## Biaxial strain in the (0001) plane required for a given band gap of Li2HCl (R-3m)

Calculations with PBEsol in VASP determine which biaxial strain in the (0001) plane brings the band gap of Li2HCl (R-3m) to 3.78 eV, within 0.01 eV. For this search, runs are limited to 0, +1, +2 and +3 %.

Starting point: 0 %, with a result of 3.90 eV. The first run used the outermost setting and gave a value that is too high. Only settings on one side remain, so the next run uses +2 %. It gives 3.83 eV. Fitting a straight line to the last two results puts the target near +3.4 %. The run is made at +3 %, the nearest available setting, and gives 3.79 eV. That lies within the tolerance, so no further run is needed. Total: three runs.

For reference, the runs described above are listed below in order of execution.

| strain (%) | band gap (eV) |
|---|---|
| 0 | 3.90 |
| 2 | 3.83 |
| 3 | 3.79 |